The question here is which of 9 sheets that contain sulfur has an electron affinity of 3.72 eV, within 0.07 eV. The electron affinity is calculated with rSCAN in VASP 6.6.1, one candidate at a time.

For reference, these are the mean nearest-neighbour distances of the candidates, known from earlier calculations:

| candidate | mean nearest-neighbour distance (Å) |
|---|---|
| WMoS4 | 2.403 |
| MoS2 | 2.403 |
| GaS | 2.331 |
| PtS2 | 2.388 |
| Zr2Hf2Te3Se4S | 2.685 |
| SnS2 | 2.572 |
| TiS2 | 2.420 |
| InS | 2.525 |
| SnSeS | 2.624 |

In earlier results for sheets that contain sulfur, the ones with a larger mean nearest-neighbour distance were mostly also the ones with a larger electron affinity, and that guided the order of the search.

First came MoS2. Its electron affinity came out at 4.45 eV.

The value is too high, so the next choice was GaS, whose mean nearest-neighbour distance is smaller at 2.331 Å. It came out at 3.70 eV.

That matches the target of 3.72 eV within the tolerance, so this is the crystal I was looking for. It took two runs to find it.